# Search for the pressure that yields a target mean nearest-neighbour distance in MnMoN2 (P-6m2)

The pressure at which the mean nearest-neighbour distance of MnMoN2 (P-6m2) reaches 2.1122 Å, within 0.0010 Å, is determined from SevenNet-l3i5 calculations performed with SevenNet 0.13.0. The search was confined to the discrete settings 0, 3, 6, 9 and 12 GPa.

The search is started at 12 GPa, where 2.0865 Å is obtained. The value obtained so far was too low. Since pressure usually brings the atoms closer together, the search was moved to 9 GPa, where 2.0926 Å was obtained.

A straight line through the last two runs reaches the target at about -0.6 GPa. The nearest available setting, 0 GPa, gives 2.1128 Å. This result is within the tolerance, so the search was concluded.

A complete list of the runs, in order of execution, is provided in the following table.

```
pressure (GPa)  mean nearest-neighbour distance (Å)
12                                           2.0865
9                                            2.0926
0                                            2.1128
```